Which of 10 crystals that contain magnesium has a band gap of 6.227 eV, within 0.200 eV? We calculate the band gap one candidate at a time with PBE in FLEUR MaX-R8.1. All calculations start from structures relaxed with PBEsol. Below is the mean atomic mass for all candidates, known before the search starts.

| candidate | structure | mean atomic mass (u) |
|---|---|---|
| MgCoNi2C | P4/mmm | 42.53 |
| NaMgF3 | cubic perovskite | 20.86 |
| Mg3ZnO4 | P4/mmm | 25.29 |
| Mg2Hf | cubic Laves | 75.70 |
| MgCdSe2 | R-3m | 73.66 |
| RbMg2TlF6 | P4/mmm | 45.24 |
| Mg3Te2Se | Immm | 67.85 |
| Li2Mg2CS | P4mm | 17.76 |
| MgZnSn2O6 | R3 | 42.31 |
| MgAg6P4 | P-6m2 | 72.31 |

Among crystals that contain magnesium, a higher mean atomic mass has mostly gone with a smaller band gap in earlier results. We use that to guide the choice.

1. The first candidate is MgCdSe2, and its band gap comes out as 0.641 eV.
2. That is too low, so a crystal with a lower mean atomic mass is next: NaMgF3, whose mean atomic mass is 20.86 u. It gives 6.127 eV.

So this is the one, and no further candidates need checking.